The question here is which share of Co replaced by Ir gives YCo5 (P6/mmm) a lattice parameter c of 4.1792 Å, within 0.0100 Å. We calculate the lattice parameter c with MACE-MPA-0, using MACE 0.3.16. Only the settings 0, 40, 60, 80 and 100 % are open to us for calculations.

The first run, at 80 %, gives 4.2403 Å. We are above the target but cannot yet tell which way to go, so we run at 100 % as well. This gives 4.3449 Å.

We fit a straight line to the last two runs and find the target at roughly 68 %. Running at 60 %, the nearest available setting, gives 4.1817 Å. This meets the target of 4.1792 Å within the tolerance, and the search finishes after three runs.